Target: lattice parameter a of NbSO (Cmmm) equal to 6.56 Å (tolerance 0.01 Å). Varied: pressure. Method: LDA, SIESTA. The permitted settings are 0, 3, 6 and 9 GPa. No other values can be requested.

A first calculation at 0 GPa gives 6.67 Å. The current value is too high. Since pressure usually shortens the lattice parameters, the next setting is 3 GPa, which gives 6.63 Å.

Fitting a straight line to the last two results puts the target near 8.3 GPa. The run at 9 GPa, the closest available setting, gives 6.57 Å. This is within the tolerance, and the search ends.